Among 11 crystals of space group R3m, the target is a lattice thermal conductivity at 300 K of 152.62 W/(m K) to within 2.00 W/(m K). Calculations use PBEsol in the unnamed plane-wave code and treat one candidate at a time.

The table below lists the transverse speed of sound of every candidate, taken from earlier calculations.

```
candidate    transverse speed of sound (km/s)
Al4CdAs4Se                              2.815
Al5As3P2                                3.617
SnPb3Te2Se2                             1.920
MgPb3Te2Se2                             1.826
GaIn6As7                                2.221
Ga3In2As2P3                             2.794
Cd4HgTe3Se2                             1.508
Al2GaIn2Sb5                             2.193
Ga7Sb3As4                               2.526
Ge11Pb3                                 2.103
B7Sb2As2P3                              4.995
```

The search draws on a trend seen earlier for crystals of space group R3m: a higher transverse speed of sound mostly comes with a higher lattice thermal conductivity at 300 K. The first candidate is Ge11Pb3, with a lattice thermal conductivity at 300 K of 5.40 W/(m K). The result falls short of the target. Moving to a higher transverse speed of sound, we take B7Sb2As2P3 (4.995 km/s), which gives 152.24 W/(m K). This crystal meets the target of 152.62 W/(m K), and the search stops here.